## Finding the biaxial strain in the (0001) plane that gives ScAl6InN8 (R-3m) a target minimum direct gap

At which biaxial strain in the (0001) plane does the minimum direct gap of ScAl6InN8 (R-3m) come to 2.15 eV, within 0.02 eV? To answer this, PBE calculations are run in VASP at several settings. Runs are available only at the following settings: -1, 0, +1 and +2 %.

Starting at 0 %, the calculation returns 2.19 eV.

This is above the target, and a single run does not show which way to move, so a second run is made at -1 %. It gives 2.09 eV. At this point the search stops with no match. The results for -1 % and 0 % enclose the target of 2.15 eV, but both lie outside the tolerance, and no setting exists between them. The closest result belongs to 0 %, which gives 2.19 eV. A straight line through the two results meets the target at about -0.4 %.